Among 11 crystals that contain tin, one with a band gap of 2.484 eV is sought. The tolerance is 0.070 eV. Calculations use PBEsol in SIESTA and cover one candidate per run. Input data: the formation energy of each candidate, from earlier calculations.

```
candidate,formation energy (eV/atom)
Si7Ge4Sn (Cm),0.071
ZrGeSn2O8 (Pm),-2.054
Si4Ge6SnPb (P1),0.099
MgGa2SnN4 (Pm),-0.593
Ge4Sn3C3 (Cm),0.642
Sn4Pb (I-4m2),0.082
Mg2SnS3 (P-3m1),-1.226
Si4SnC5 (Imm2),0.017
Sr2HfSnO6 (P4/mmm),-3.014
Si3SnC4 (P-43m),0.099
Cu4AgAu3Sn4 (Amm2),-0.045
```

For crystals that contain tin, earlier results link the formation energy to the band gap. A higher formation energy mostly means a smaller band gap. Candidates are chosen accordingly.

The first calculation is for Si3SnC4. The result is 1.655 eV. The value lies below the target. So the next candidate should have a lower formation energy. Mg2SnS3 is chosen, at -1.226 eV/atom. Its result is 0.991 eV. The result for Mg2SnS3 moved away from the target. This goes against the rule of thumb. The formation energy is not all that counts. Since the value is too low, Sr2HfSnO6 follows. Its formation energy of -3.014 eV/atom is lower. The calculation gives 2.517 eV. This crystal matches the target of 2.484 eV. The search is complete after three runs.